# Finding a crystal with a set ionisation energy among films with (10-10) faces

Among 9 films with (10-10) faces, I am looking for one with an ionisation energy of 5.118 eV, within 0.040 eV. I calculate the ionisation energy one candidate at a time with LDA in SIESTA 5.4.2. The starting point was a set of structures relaxed earlier with PBE.

Here are the known values of the band gap for the candidates, taken from earlier calculations.

\begin{tabular}{lrrr}
\hline
candidate & crystal structure & film & band gap (eV) \\
\hline
ZnSe(10-10) & wurtzite & 10.5 Å & 1.73 \\
HgTe(10-10) & P3\_221 & 6.9 Å & 0.83 \\
Zn3Cd3TeSe3S2(10-10) & P31m & 12.6 Å & 1.53 \\
SiC(10-10) & P6\_3mc & 8.0 Å, H-capped & 2.70 \\
MgO(10-10) & wurtzite & 8.6 Å & 2.76 \\
GaAs(10-10) & wurtzite & 17.5 Å & 0.54 \\
ZnS(10-10) & P6\_3mc & 11.1 Å & 0.82 \\
Sc2AlN3(10-10) & P-3m1 & 10.8 Å & 0.90 \\
Rb2SnF6(10-10) & P-3m1 & 5.4 Å & 5.10 \\
\hline
\end{tabular}

Earlier results for films with (10-10) faces show that those with a larger band gap mostly have a higher ionisation energy, and I used this to guide my choice. The first calculation, for HgTe(10-10), gives 4.968 eV. The value is too low. So the next pick is Sc2AlN3(10-10), whose band gap is larger, at 0.90 eV. It gives 4.072 eV. For Sc2AlN3(10-10) the value moved the wrong way, contrary to what the rule of thumb suggests. So the band gap does not decide everything, and I carry on. Since the result is too low, I moved to SiC(10-10), whose band gap is larger at 2.70 eV. The result is 5.149 eV. This crystal meets the target of 5.118 eV, and I stopped the search here.